**Determination of the share of Al replaced by In that gives AlNi (CsCl type) a specified lattice parameter c**

The objective is a lattice parameter c of 4.949 Å for AlNi (CsCl type), to within 0.020 Å, by adjusting the share of Al replaced by In. Each run is an r2SCAN calculation in VASP. Calculations are available only at the following settings: 0, 33.3, 66.7 and 100 %.

The starting point is 100 %. The result there is 5.411 Å. The first run used the setting at one end of the available range, and its result was too high. Only settings on one side therefore remain, and the next run uses 33.3 %. It gives 5.250 Å. The last step went in the right direction but not far enough. The next run, at 0 %, gives 4.951 Å. This is within the tolerance of the target, and the search ends.

The table below lists each run described above, in the order performed.

```
share replaced (%)  c (Å)
100                 5.411
33.3                5.250
0                   4.951
```